Which crystal should we pick? The candidates are 9 films with (0001) faces. The goal is a surface energy of 0.89 J/m², within 0.04 J/m². We compute the surface energy of each candidate separately, with AM05 in SIESTA 5.4.2.

Each candidate's mean nearest-neighbour distance is known from earlier calculations. The table lists them.

| candidate | crystal structure | film | mean nearest-neighbour distance (Å) |
|---|---|---|---|
| In2O3(0001) | P3_121 | 7.4 Å | 2.09 |
| Mg2PtSn(0001) | P6_3/mmc | 12.6 Å | 2.72 |
| Zr3Al(0001) | P6_3/mmc | 5.0 Å | 2.91 |
| NaBi3(0001) | P6_3/mmc | 5.6 Å | 3.36 |
| Ti2O3(0001) | R-3c | 4.7 Å | 1.87 |
| La(0001) | P6_3/mmc | 9.1 Å | 3.59 |
| GeO2(0001) | P3_221 | 5.7 Å | 1.72 |
| Al3Ni2(0001) | R-3m | 9.9 Å | 2.49 |
| SiO2(0001) | P3_121 | 10.9 Å | 1.61 |

For films with (0001) faces, past results show a trend. When the mean nearest-neighbour distance is larger, the surface energy is mostly lower. We let this guide the search. First up: Mg2PtSn(0001). We get a surface energy of 1.09 J/m². Since the value exceeds the target, the next candidate should have a larger mean nearest-neighbour distance. This is Zr3Al(0001), at 2.91 Å, which yields 1.91 J/m². With Zr3Al(0001), we got further from the target, not closer. The rule of thumb failed here. Other factors matter besides the mean nearest-neighbour distance. The search continues. Since the value exceeds the target, the next candidate should have a larger mean nearest-neighbour distance. This is La(0001), at 3.59 Å, which yields 0.89 J/m². We have found the crystal we were looking for. The search is over.